## Dependence of the volume per atom of Al2Ga3InN6 (Cm) on the share of N replaced by As

Which share of N replaced by As brings the volume per atom of Al2Ga3InN6 (Cm) to 22.3 Å³, within 0.6 Å³, was established by successive SevenNet-0 calculations with SevenNet 0.13.0. Only the settings 0, 33.3, 66.7, 83.3 and 100 % can be examined, as the runs are restricted to these values.

The first calculation, at 33.3 %, gives 15.3 Å³. The result lies below the target. To find out which way to go, a further run at 0 % was performed, which gives 12.0 Å³. Reversing direction, the calculation at 66.7 % gives 19.5 Å³.

The last step went in the right direction but not far enough, so the next calculation is made further on, at 83.3 %. It gives 22.6 Å³. That result falls within the tolerance, which brought the search to an end. Interpolated between the runs, the setting for exactly 22.3 Å³ lies at about 81.7 %.